Here is the question. At which strain along [001] under uniaxial stress does the density of BiO2 (C2/c) reach 9.351 g/cm³, within 0.007 g/cm³? We answer it with TM calculations in VASP. Nothing between the listed points is computed. The available settings are 0, +1, +2 and +3 %.

We start at 0 %. The result is 9.438 g/cm³.

The value came out too high. What we know is that stretching a crystal usually lowers its density. So +2 % is the sensible next step. It gives 9.348 g/cm³. This meets the target 9.351 g/cm³ within the tolerance. No more runs are needed.